This search looks for the biaxial strain in the (0001) plane that gives KYS2 (R-3m) a density of 3.13 g/cm³, within 0.01 g/cm³. All runs use PBEsol in VASP. Runs can only be done at the following settings: -1.5, -0.75, 0, +0.75 and +1.5 %.

At -1.5 %, the first calculation gives 3.25 g/cm³.

Running 0 % next gives 3.18 g/cm³. The choice of side comes from the fact that stretching a crystal usually lowers its density, and the value before it was too high.

A linear estimate based on the last two runs lands at about +1.07 %. The run at the nearest setting, +0.75 %, gives 3.15 g/cm³.

A linear estimate from the last two runs gives about +1.25 %. The nearest setting we can use is +1.5 %, and it gives 3.12 g/cm³.

With that, the result is inside the tolerance and no further runs are needed.